A search among crystals of space group Fm-3m for a chosen mean nearest-neighbour distance

Among 9 crystals of space group Fm-3m, I wanted to find one with a mean nearest-neighbour distance of 2.158 Å, allowing 0.007 Å. Rather than calculating all of them, I computed the mean nearest-neighbour distance with rMS-RPBEl in VASP 6.6.1 for one candidate after another. The following table shows the mean atomic mass for each candidate, known in advance.

```
candidate,mean atomic mass (u)
Ba2HfTaO6,73.0
Ba2ScRuO6,51.7
Ba2BiPO6,61.1
Ba2BiAsO6,65.5
Ba2ZrTaO6,64.3
HgGeH6,34.9
Sr2ScRuO6,41.7
Ba2TiTaO6,59.9
Ca2ScRuO6,32.2
```

In earlier results for crystals of space group Fm-3m, the mean atomic mass and the mean nearest-neighbour distance have mostly risen together, a higher mean atomic mass going with a larger mean nearest-neighbour distance. I follow this trend in picking the next candidate.

1. I began with HgGeH6, for which the mean nearest-neighbour distance comes out as 1.736 Å.
2. Too low. The next choice is therefore Ba2HfTaO6, with a higher mean atomic mass of 73.0 u. Its result is 2.229 Å.
3. A linear estimate from the last two results places the target near a mean atomic mass of 67.5 u. The closest remaining candidate is Ba2BiAsO6 (65.5 u), which gives 2.155 Å.

I stop here, since this crystal meets the target of 2.158 Å.